### Finding the biaxial strain in the (0001) plane that gives MgZnO2 (P3m1) a chosen strain normal to the plane

We want to know at which biaxial strain in the (0001) plane the strain normal to the plane of MgZnO2 (P3m1) reaches 1.2 %, within 0.3 %. We answer this with rigid-ion Morse calculations in LAMMPS. Runs are available at -2, -1, +1 and +2 % and at no other settings.

At +1 %, the starting point, the calculation yields -1.6 %. The value obtained so far is too low. Since a crystal that is stretched in a plane usually gets thinner across it, the next run uses -2 %, which gives 2.7 %. At -1 %, the available setting closest to the linear estimate of -1.0 % from the last two runs, the result is 1.4 %. The result is close enough to the target of 1.2 %, and no further runs are needed.